## Biaxial strain in the (0001) plane needed for a given density of SnSeS (P3m1)

Which biaxial strain in the (0001) plane gives SnSeS (P3m1) a density of 5.181 g/cm³, within 0.010 g/cm³? Runs with PBE+D3(BJ) in the unnamed code are used to find it. Runs are available only at -2.4, -1.2, 0, +1.2 and +2.4 %.

Run one is at 0 % and gives 5.287 g/cm³. The last result was too high. The next setting was chosen on the side indicated by a known effect. That effect is that stretching a crystal usually lowers its density. With +2.4 %, the value is 5.183 g/cm³. The target of 5.181 g/cm³ is reached within the tolerance. The search ends here after two runs.